# Targeting a prescribed band gap of SiBi12O20 (I23) via the pressure

Calculations with mBJ (VASP) are used to find the pressure that brings the band gap of SiBi12O20 (I23) to 3.293 eV, within 0.005 eV. The calculations used structures relaxed at the PBEsol level. Calculations are available only at the following settings: 0, 3, 6 and 9 GPa.

At 0 GPa, the initial calculation yields 3.400 eV. With the first result, obtained at the end of the range, exceeding the target, the remaining candidates all lie on one side. 6 GPa follows and yields 3.314 eV. The change was in the right direction but insufficient. Continuing to 9 GPa gives 3.290 eV. This lies within the tolerance, and the search ends. By interpolation, the setting for a value of exactly 3.293 eV is approximately 8.62 GPa.

For reference, the full set of runs is tabulated below in order of execution.

```
pressure (GPa),band gap (eV)
0,3.400
6,3.314
9,3.290
```